**Mo2SeS3 (P3m1): minimum direct gap against biaxial strain in the (0001) plane**

Task: find the biaxial strain in the (0001) plane at which Mo2SeS3 (P3m1) has a minimum direct gap of 1.645 eV, within 0.020 eV. The runs use HSE06@PBE in GPAW 26.7.0. Relaxation of the structures was done earlier, with rev-vdW-DF2. We can run the calculation at -0.8, 0, +0.8 and +1.6 % only.

We begin at 0 % and get 1.750 eV. This is too high. One run does not show which way to go. So a second run is made at −0.8 %. It gives 1.866 eV. The last two runs give a straight line. It reaches the target at about +0.72 %. We run at +0.8 %, the nearest setting, and get 1.642 eV. That is close enough. The search took three runs.